## Finding the strain along [11-20] under uniaxial stress at which Pb6SeS5 (P-3m1) reaches a target volume per atom

For Pb6SeS5 (P-3m1), the aim is to find the strain along [11-20] under uniaxial stress at which the volume per atom comes to 27.38 Å³, within 0.02 Å³, using PBE calculations in VASP 6.6.1. Only the settings 0, +1, +2 and +3 % were available for the runs.

The first run, at +3 %, gives 27.69 Å³. It is known that stretching a crystal usually gives it more volume. With the present value too high, the next run therefore uses +1 %, which yields 27.49 Å³. According to a linear estimate from the last two runs, the target lies near -0.1 %. The closest available setting, 0 %, gives 27.38 Å³. The tolerance is satisfied at this point, which concludes the search.

The complete set of runs, arranged in the order in which they were made, is given in the table that follows.

| strain (%) | volume per atom (Å³) |
|---|---|
| 3 | 27.69 |
| 1 | 27.49 |
| 0 | 27.38 |